### Searching crystals of space group P4/mmm for a wanted Sommerfeld coefficient

We look for a Sommerfeld coefficient of 3.8 mJ/(K²·mol of atoms), within 0.1 mJ/(K²·mol of atoms), among 12 crystals of space group P4/mmm, calculating one candidate at a time with PBEsol+DMFT in w2dynamics. Before these calculations, the structures had been relaxed with a different method, r2SCAN. DMFT describes the paramagnet at 600 K. Earlier calculations give the quasiparticle mass enhancement of each candidate:

<table>
<tr><th>candidate</th><th>mass enhancement</th></tr>
<tr><td>NiSiGe</td><td>1.1</td></tr>
<tr><td>AlNiCu2</td><td>1.2</td></tr>
<tr><td>Ta3Ru</td><td>1.0</td></tr>
<tr><td>AlNi5As</td><td>1.3</td></tr>
<tr><td>GaPd5P</td><td>1.0</td></tr>
<tr><td>RuPb2</td><td>1.2</td></tr>
<tr><td>Al2PtRu</td><td>1.1</td></tr>
<tr><td>LaYTi2O6</td><td>1.3</td></tr>
<tr><td>AlCo5Si4</td><td>1.5</td></tr>
<tr><td>CoPt</td><td>3.3</td></tr>
<tr><td>Ba2TiRuO6</td><td>2.1</td></tr>
<tr><td>Ti4Al3CoCu8</td><td>1.6</td></tr>
</table>

For crystals of space group P4/mmm, earlier results suggest that the Sommerfeld coefficient is mostly larger when the quasiparticle mass enhancement is larger. We let this guide the search.

Candidate one is AlNiCu2, and its Sommerfeld coefficient is 1.3 mJ/(K²·mol of atoms).

That is too low, so the next crystal should have a larger quasiparticle mass enhancement: Ti4Al3CoCu8, with 1.6. It gives 3.8 mJ/(K²·mol of atoms).

This is the crystal we were looking for.